# Screening crystals of space group R-3 for a target transverse speed of sound

Which of 10 crystals of space group R-3 has a transverse speed of sound of 1.78 km/s, to within 0.07 km/s? Each candidate is calculated in turn with MACE-MPA-0 in MACE. Earlier calculations give the following mean nearest-neighbour distance for the candidates:

| candidate | mean nearest-neighbour distance (Å) |
|---|---|
| MnFeBi2O6 | 2.0613 |
| V6Mo | 2.5633 |
| CaLa2SiO6 | 1.9817 |
| ZnGeCl6 | 2.3685 |
| HfZnO3 | 2.0504 |
| SiSn3O8 | 1.9166 |
| Na2MgSi2O6 | 1.7871 |
| CaSnO3 | 2.1282 |
| LaScB2Se6 | 2.1431 |
| TaAg2AsO6 | 2.0127 |

The choice is guided by earlier results for crystals of space group R-3: in these, the transverse speed of sound is mostly lower where the mean nearest-neighbour distance is larger. The first calculation, for Na2MgSi2O6, gives a transverse speed of sound of 3.47 km/s. Too high, so ZnGeCl6 is chosen next for its larger mean nearest-neighbour distance of 2.3685 Å. Its result is 1.81 km/s. That matches the target of 1.78 km/s, and the search stops after two runs.